For RbTaO3 (C2/m), the strain along [010] under uniaxial stress giving a minimum direct gap of 3.584 eV within 0.007 eV is located with PBEsol calculations in CP2K 2026.2. Calculations can be carried out only at 0, +1.2, +2.4 and +3.6 %.

The first run, at 0 %, gives 3.676 eV. With the end of the range already tried and found too high, the remaining settings all lay on one side. Of these, +2.4 % was chosen next. It gave 3.583 eV. The target is met at +2.4 % with 3.583 eV. In all, two runs were made. Interpolation between the runs places exactly 3.584 eV at about +2.37 %.